The task is to find the pressure that brings the mean nearest-neighbour distance of YNiSb (half-Heusler) to 2.689 Å, within 0.002 Å. Each run uses PBEsol in VASP 6.6.1. Runs are possible at 0, 1.5, 3 and 4.5 GPa only.

The search begins at 0 GPa, which yields 2.715 Å. The value so far is too high. Since pressure usually brings the atoms closer together, the search moves to 1.5 GPa, which gives 2.702 Å. A straight line through the last two runs reaches the target at about 3.0 GPa. The nearest available setting is 3 GPa, and it gives 2.690 Å. This result is close enough to 2.689 Å, and the search ends after three runs.